**Which of the crystals that contain indium reaches the wanted maximum zone-centre phonon frequency without LO shift**

This search goes through 12 crystals that contain indium until one reaches a maximum zone-centre phonon frequency without LO shift of 270.29 cm⁻¹ within 20.00 cm⁻¹. Calculations use LDA in SIESTA 5.4.2, one candidate at a time.

The bulk modulus of each candidate is known from earlier calculations:

```
candidate,structure,bulk modulus (GPa)
InAgO2,R-3m,135.99
InTe,I4/mcm,29.98
GaInN2,P-4m2,160.91
GaInSe2,P6_3mc,37.56
In4As2PN,Cm,70.35
In4Pt,Im-3m,77.94
InSe,R3m,37.15
ScInN2,P3m1,142.97
LiInO,P4/mmm,85.83
Li2InPb,Heusler,42.20
LiIn3P2Te2,P-4m2,44.80
In3BiO6,R3,153.27
```

Previous results for crystals that contain indium show bulk modulus and maximum zone-centre phonon frequency without LO shift rising together in most cases, with a higher bulk modulus usually paired with a higher maximum zone-centre phonon frequency without LO shift. This guides the selection.

Starting with InAgO2, we obtain a maximum zone-centre phonon frequency without LO shift of 625.59 cm⁻¹.

Since the value is too high, we choose InTe, whose bulk modulus is lower at 29.98 GPa. The result is 187.99 cm⁻¹.

A straight line through the two latest results suggests a bulk modulus of about 49.92 GPa. The next run is for LiIn3P2Te2, at 44.80 GPa, and gives 377.98 cm⁻¹.

The last two results, on a straight line, reach the target at a bulk modulus of about 36.40 GPa. We take InSe (37.15 GPa), the nearest remaining, and get 233.71 cm⁻¹.

The result is below the target. We move to a higher bulk modulus and try Li2InPb (42.20 GPa), which gives 296.63 cm⁻¹.

That is too high, so a crystal with a lower bulk modulus comes next: GaInSe2, with a bulk modulus of 37.56 GPa. It gives 277.07 cm⁻¹.

This crystal meets the target of 270.29 cm⁻¹ within tolerance, so the search stops.